Which share of Al replaced by Ga brings the band gap of AlN (wurtzite) to 4.0 eV, within 0.1 eV? G0W0@HSE06 calculations in VASP give the answer. Structures come from an earlier relaxation with r2SCAN. Runs are possible only at 0, 25, 50, 87.5 and 100 %.

The search starts at 0 %, which gives 6.3 eV.
Because the first run already sits at the end of the available range and its result is too high, the search continues on the one remaining side with 50 %, which yields 5.0 eV.
Drawing a straight line through the last two results puts the target near 88 %. The closest available setting is 87.5 %, which gives 4.0 eV.
That is close enough to the target of 4.0 eV, and the search stops after three runs.

The table lists every run from this page in the order it was made.

| share replaced (%) | band gap (eV) |
|---|---|
| 0 | 6.3 |
| 50 | 5.0 |
| 87.5 | 4.0 |